Adjusting strain along [010] under uniaxial stress to reach a chosen uniaxial stress in Al4GaInP6 (C222)

At which strain along [010] under uniaxial stress does the uniaxial stress of Al4GaInP6 (C222) come to 1.270 GPa, within 0.100 GPa? Calculations with PBEsol, run in VASP, are used to settle this. No runs can be made between the listed settings, which are -1.5, -0.75, +0.75 and +1.5 %.

The first run, at -0.75 %, gives -0.568 GPa. It is known that more stretching needs more tensile stress. With the value so far too low, the workflow continues on the side this indicates and calculates +1.5 %, which yields 1.205 GPa. Since the result falls inside the tolerance, the search is complete after two runs.